The mean nearest-neighbour distance of Ti (bcc) is to be brought to 2.7449 Å, within 0.0070 Å, by adjusting the pressure. Each run is an r2SCAN calculation in VASP 6.6.1. The settings open to calculation are restricted to 0, 5, 10 and 20 GPa.

At 0 GPa, the starting point, the result is 2.8167 Å. It is known that pressure usually brings the atoms closer together. With the current value too high, the appropriate next setting is therefore 5 GPa, giving 2.7775 Å. From the last two runs, a linear estimate puts the target at about 9.2 GPa. At 10 GPa, the nearest setting to this, the result is 2.7437 Å. The result meets the target within the tolerance, and the search stops here, after three runs.